Here is how I looked for the biaxial strain in the (0001) plane that brings the mean nearest-neighbour distance of GeC (P3m1) to 1.955 Å, within 0.003 Å. All runs used r2SCAN in the unnamed code. For the setting itself, the options are limited to -4.5, -3, -1.5 and 0 %.

The run at 0 % came first, with 1.976 Å. With the current value too high, and given that stretching a crystal usually moves its atoms apart, the sensible next step was -3 %. It produced 1.933 Å. A linear estimate from the last two runs gives about -1.5 %. Running at -1.5 %, the nearest setting available, gave 1.954 Å. Since that falls inside the tolerance, no further runs were needed. In total it took three runs.